## Screening crystals that contain sulfur for a target band gap

Calculations with vdW-DF-cx in SIESTA 5.4.2 were run on one candidate at a time to find which of 11 crystals that contain sulfur had a band gap of 0.6 eV, within 0.1 eV.

The following values of formation energy, one per candidate, came from earlier calculations.

```
candidate      structure  formation energy (eV/atom)
MoSeS              P-3m1                     -0.9535
InAgSeS       I2_12_12_1                     -0.4180
GaS                 R-3m                     -0.7803
Na5InSe2S2          P2_1                     -1.1386
Sr2ZnCu2S2O2      I4/mmm                     -1.7181
BaS            rock salt                     -2.4205
Hg6Se5S             P3m1                     -0.2478
Cu2ZnSnS4          I-42m                     -0.5937
Na5InS4           P2_1/m                     -1.2199
ZnBe3Te2S2           R3m                     -0.5843
W3SnSe4S4           Pmm2                     -0.4900
```

For crystals that contain sulfur, earlier results indicated that band gap mostly fell as formation energy rose, with a higher formation energy giving a smaller band gap. Candidates were chosen accordingly.

Starting with Hg6Se5S, the result was 0.0 eV.

The value was too low. The search moved to a lower formation energy with Cu2ZnSnS4 (-0.5937 eV/atom), which gave 0.0 eV.

Since the last result fell short of the target, MoSeS was tried next, as its formation energy of -0.9535 eV/atom was lower. It gave 0.6 eV.

This crystal met the tolerance, and the search ended with it. In total, three runs were made.